Calculations with MACE-MPA-0 in MACE locate the biaxial strain in the (001) plane that brings the in-plane stress of Co5Si3Ge2 (C2/m) to -1.639 GPa, within 0.300 GPa. Values exist only at -1.5, -0.75, +0.75 and +1.5 %, with no intermediate settings.

Run one, at +0.75 %, gives 1.383 GPa. The value so far is too high. Since more stretching needs more tensile stress, the next run uses -0.75 %, which gives -1.668 GPa. The target of -1.639 GPa is thus met within the tolerance.